# Matching a wanted density within crystals that contain nitrogen

We look for a crystal with a density of 15.44 g/cm³, give or take 0.30 g/cm³, among 10 crystals that contain nitrogen. Each candidate is calculated in turn with PBEsol in GPAW. We start from the known mean atomic mass of each candidate, listed here.

| candidate | structure | mean atomic mass (u) |
|---|---|---|
| MgGeN2 | P3m1 | 31 |
| TaWCN | P3m1 | 98 |
| Si3N4 | P31c | 20 |
| Sc3AlInN5 | Cm | 35 |
| La2AsN | Fd-3m | 92 |
| HfSi5N8 | Pm | 31 |
| TiTaNbN3 | C2/m | 61 |
| HfMo5N6 | P-6m2 | 62 |
| HfNbN2 | Pmmn | 75 |
| In4PN3 | P-43m | 67 |

Earlier results for crystals that contain nitrogen show that those with a higher mean atomic mass mostly also have a higher density. We used this to guide the choice of candidates. We start with La2AsN, which gives 6.68 g/cm³. The result is below the target. We therefore pick TaWCN, whose mean atomic mass is higher at 98 u, and obtain 15.40 g/cm³. This is within the tolerance of the target value, so this crystal is the one we wanted and no further candidates need to be checked.